### Tuning the mean nearest-neighbour distance of Au2Bi (cubic Laves) by pressure

For Au2Bi (cubic Laves), we seek the pressure at which the mean nearest-neighbour distance equals 2.970 Å within 0.002 Å, using PBEsol calculations in CP2K. For reference, the available settings are 0, 2, 4 and 6 GPa, and no others.

A first run is made at 0 GPa. The result is 2.984 Å.

So far the result is too high, and pressure usually brings the atoms closer together. The search therefore continues with 4 GPa, and the value becomes 2.955 Å.

The last two points define a straight line that meets the target at about 1.9 GPa. At 2 GPa, the closest available setting, the value is 2.969 Å.

This lies within the tolerance, so the search ends after three runs.